**Worked example: the strain along [0001] under uniaxial stress at which MgCd5S6 (P31m) reaches a given minimum direct gap**

Here the strain along [0001] under uniaxial stress is varied until the minimum direct gap of MgCd5S6 (P31m) lies within 0.01 eV of 1.41 eV. Every run uses PBEsol and the program SIESTA. It should be borne in mind that the atomic positions and cell shapes come from a prior relaxation with r2SCAN. Only the settings 0, +1, +2 and +3 % can be computed. Intermediate values are not available.

At 0 % the calculation gives 1.54 eV. The opening run, at an extreme setting, gave too high a value. That leaves settings on a single side. Next is +1 %, with a result of 1.50 eV. From a linear estimate, about +3.2 % should hit the target. The closest available setting is +3 %, and its result is 1.41 eV. This meets the target of 1.41 eV within the tolerance, and the search ends after three runs.